**A search of films that contain silicon for a given work function**

Among 13 films that contain silicon, one with a work function of 4.403 eV, within 0.040 eV, is sought. Calculations use PBEsol in the unnamed plane-wave code, one candidate per run.

The candidates and their mean nearest-neighbour distances, from earlier calculations:

```
candidate          crystal structure                     film  mean nearest-neighbour distance (Å)
Si6GeC(11-20)                    R3m                    9.2 Å                                2.171
TiPtSi(001)                     Pnma                   11.0 Å                                2.464
NiSi(100)                       Pmmn                   13.3 Å                                2.304
HfTiSiGe(010)                     Pm                    5.5 Å                                2.529
CoNiSi4(10-10)                  R-3m                    4.4 Å                                2.251
SiGe6C(11-20)                   P3m1                    5.7 Å                                2.232
CoPdSi2(001)                    P2_1                   13.8 Å                                2.330
TaSi2(11-20)                  P6_222                    8.7 Å                                2.535
Ta6SiAs2P3(11-20)                  –  10 Å, Si at the surface                                2.492
ZrPtSi2(010)                  Pmn2_1                   11.5 Å                                2.505
SiC3N4(010)                        –  11 Å, Si at the surface                                1.450
Ti3MoSi2C6(100)                   C2                    4.8 Å                                1.864
NbNiSi(110)             half-Heusler                    4.0 Å                                2.351
```

The choice is guided by earlier results for films that contain silicon: where the mean nearest-neighbour distance is larger, the work function is mostly smaller. Candidate one, Si6GeC(11-20), yields 4.921 eV. The value is too high. TaSi2(11-20), whose mean nearest-neighbour distance is larger at 2.535 Å, gives 4.215 eV. The last two results, joined by a straight line, point to a mean nearest-neighbour distance of about 2.438 Å. Next is TiPtSi(001) (2.464 Å): 4.325 eV. From a straight line through the last two points, the target lies at a mean nearest-neighbour distance of roughly 2.414 Å. NbNiSi(110), with 2.351 Å, comes closest and gives 4.397 eV. The target is met within the tolerance, and this crystal ends the search.